Here we search for a minimum direct gap of 0.67 eV, within 0.10 eV, among 8 crystals that contain silicon. Candidates are calculated one at a time with SCAN in VASP. The atomic positions and cell shapes were relaxed with PBE first. The following table gives the known mean atomic mass for each candidate.

```
candidate           mean atomic mass (u)
HfSiO4 (I4_1md)                    45.10
Si2SnO6 (C222)                     30.10
Li2CdSiO4 (C222_1)                 27.30
ZrSi2PbO8 (Pmmm)                   40.22
Si3SnO8 (C2/m)                     27.58
SiGeSn2O8 (Cmmm)                   38.84
SiGe2 (I-4m2)                      57.78
SiGeO4 (R-3m)                      27.45
```

For crystals that contain silicon, a higher mean atomic mass mostly goes with a smaller minimum direct gap, according to earlier results. This helps us decide which candidate to try. Our first run is for Si2SnO6, which gives 3.72 eV. That is too high, so the next candidate should have a higher mean atomic mass: HfSiO4, with 45.10 u. It gives 3.74 eV. HfSiO4 does not follow the rule of thumb and moves us away from the target. The mean atomic mass is only a rough guide, so we carry on. Since we are above the target, we move to a higher mean atomic mass and try SiGe2, with a mean atomic mass of 57.78 u. This gives 0.73 eV. This is within the tolerance, so this crystal is the one we were looking for.